Which strain along [001] under uniaxial stress gives In2Au (antifluorite) a basal-plane product of resistivity and mean free path of 11.35 ×10⁻¹⁶ Ω m², within 0.01 ×10⁻¹⁶ Ω m²? Runs with PBEsol in the unnamed plane-wave code settle this. We may carry out runs at -1, -0.5, +0.5 and +1 % and at no intermediate or additional settings.

The first run, at -0.5 %, gives 11.19 ×10⁻¹⁶ Ω m². Too low, but the direction cannot be judged from one point. A second run at -1 % gives 11.13 ×10⁻¹⁶ Ω m². Linearly, the target would lie at about +0.83 %. The closest setting available is +1 %. It gives 11.35 ×10⁻¹⁶ Ω m². This is within the tolerance of the target, so the search ends here.